Calculations with PBEsol, carried out in GPAW 26.7.0 with local orbitals, are used to find the share of Mo replaced by W at which MoTeS (single layer) has a band gap of 1.01 eV, to within 0.01 eV. The structures used here are those obtained earlier by relaxation with PBE. At settings other than 0, 33.3, 66.7 and 100 %, no runs could be done.

The first run, at 0 %, gives 0.90 eV. The first run was made at one end of the available range of settings, and its value was too low. Only settings on one side therefore remain, and the next run, at 66.7 %, gives 1.01 eV. This lies within the tolerance, and the search ends after two runs.